# The biaxial strain in the (0001) plane that gives Mg2PBr (P3m1) a chosen density

At what biaxial strain in the (0001) plane does the density of Mg2PBr (P3m1) come to 3.016 g/cm³, within a tolerance of 0.008 g/cm³? Calculations with SevenNet-l3i5 in SevenNet are used to find out. Calculations for this entry are available only at -3.6, -2.4, -1.2 and 0 %.

At 0 %, the starting point, the calculation yields 2.864 g/cm³. Given that stretching a crystal usually lowers its density, a result that is too low calls for a move toward -1.2 %. The run there gives 2.915 g/cm³. A straight line through the last two runs reaches the target at about -3.6 %. The nearest available setting is -3.6 %, which gives 3.018 g/cm³. This meets the target of 3.016 g/cm³ within the tolerance, and the search is complete.